# Screening crystals that contain cadmium for a given band gap

Candidates: 10 crystals that contain cadmium. Wanted: a band gap of 3.81 eV, allowing 0.09 eV. Each is calculated in turn with CAM-B3LYP in VASP. The crystal structures used here come from relaxations done with r2SCAN.

Known mean atomic mass for all candidates:

```
candidate,mean atomic mass (u)
ZnCd3Te2Se2 (P3m1),102.0
Zn2CdO3 (Cmc2_1),48.5
MgCd3Te2Se2 (P3m1),96.8
ZnCd2O3 (Cmc2_1),56.4
CdHg5Te6 (P31m),156.7
Cd2GeSnAsP3 (P1),73.0
CdO (wurtzite),64.2
Al4CdAs4Te (R3m),64.8
In2CdSnAs3P (Cm),89.6
Al4CdAs4Se (R3m),59.9
```

For crystals that contain cadmium, a higher mean atomic mass has mostly gone with a smaller band gap in earlier results. This guides the choice here.

Began with Al4CdAs4Te and got 5.04 eV.

Going to a higher mean atomic mass because the value is too high: ZnCd3Te2Se2, mean atomic mass 102.0 u, result 3.53 eV.

Linear estimate from the last two results: target near a mean atomic mass of 95.1 u. Closest remaining candidate is MgCd3Te2Se2 (96.8 u). Result: 3.77 eV.

Match found: this is the crystal that was looked for. Search closed.